### Searching films with (11-20) faces for a wanted ionisation energy

Using PBE in the unnamed code, I compute the ionisation energy of one candidate after another among 12 films with (11-20) faces until one is at 5.59 eV to within 0.04 eV.

The band gap for every candidate is known from previous runs. Here they are:

| candidate | crystal structure | film | band gap (eV) |
|---|---|---|---|
| In2CS(11-20) | R3m | 11.5 Å | 0.32 |
| GaInAsN(11-20) | R3m | 5.6 Å | 0.17 |
| Al2CS(11-20) | R3m | 10.4 Å | 0.95 |
| Li4CdP2(11-20) | R-3m | 10.9 Å | 0.87 |
| ZnSiSb2(11-20) | R3m | 4.3 Å | 0.67 |
| Si3Sn(11-20) | R3m | 10.2 Å, H-capped | 1.02 |
| Si2GeC(11-20) | R3m | 3.4 Å | 0.61 |
| ZnCd3Te2Se2(11-20) | P3m1 | 11.1 Å | 1.26 |
| MgCd2O3(11-20) | P3m1 | 5.2 Å | 1.19 |
| GaAlN2(11-20) | P3m1 | 6.3 Å | 2.16 |
| CdHgTeS(11-20) | P3m1 | 4.5 Å | 1.79 |
| AuGe2SbTe5(11-20) | P3m1 | 8.6 Å | 0.37 |

Previous results for films with (11-20) faces link a larger band gap with a higher ionisation energy in most cases, and I choose the next candidate with that in mind.

I started with GaInAsN(11-20) and got 4.70 eV. That is too low, so next is a crystal with a larger band gap: ZnCd3Te2Se2(11-20), at 1.26 eV. It gives 5.39 eV. The linear estimate from the last two results is a band gap of about 1.58 eV. The closest remaining candidate is CdHgTeS(11-20), at 1.79 eV, which gives 5.61 eV. That matches 5.59 eV within tolerance, so I have my crystal.